# Screening crystals of four elements for a target effective hole mass

Target: an effective hole mass of 1.621 mₑ, within 0.060 mₑ, among 14 crystals of four elements. Candidates are run one by one with PBE in VASP.

Candidates and their band gap, known from earlier calculations:

```
candidate            band gap (eV)
NaLiB2O4 (C2)                6.684
Cs2RbSn3Br9 (P-3m1)          0.627
Al2B3P2N3 (Cm)               0.733
SrZrAg2Te4 (Cmm2)            1.051
Mg6CdTe5Se2 (R3m)            1.313
ScGa6InN8 (P-42m)            1.466
Cs2SrPbCl6 (P4/mmm)          2.803
Zn8Te3Se3S2 (Pm)             0.486
HfGeSn2O8 (Cmm2)             1.530
Zn2InAgSe4 (I-42m)           0.380
Sc3BiTe4Se2 (Pm)             0.892
Zn2GaIn3O8 (Cm)              0.796
Mg2Cd2HgTe5 (P3m1)           0.316
ZrSi4GeN8 (R3m)              1.351
```

The choice is guided by earlier results for crystals of four elements: where the band gap is larger, the effective hole mass is mostly larger as well.

Mg2Cd2HgTe5 is run first and yields 0.147 mₑ.

That is too low, so a crystal with a larger band gap is next: HfGeSn2O8, at 1.530 eV. It gives 1.649 mₑ.

This crystal is the one looked for, found after two runs.